Value of the share of Al replaced by Ga for a chosen volume per atom in Sc2Al2InN5 (R-3m)

For Sc2Al2InN5 (R-3m), the share of Al replaced by Ga is sought at which the volume per atom comes to 11.07 Å³ within 0.03 Å³. The runs use SevenNet-l3i5 in SevenNet. Calculations are available only at the following settings: 0, 25, 50, 75 and 100 %.

The first run, at 100 %, gives 11.20 Å³. Because the first setting lay at the limit of the range and the value came out too high, only one side is left to search. The run at 50 % gives 10.91 Å³. A straight line through the two latest runs gives about 78 %. Rounded to the nearest setting, 75 %, the run yields 11.05 Å³. The value falls inside the tolerance around the target, 11.07 Å³, and the search ends.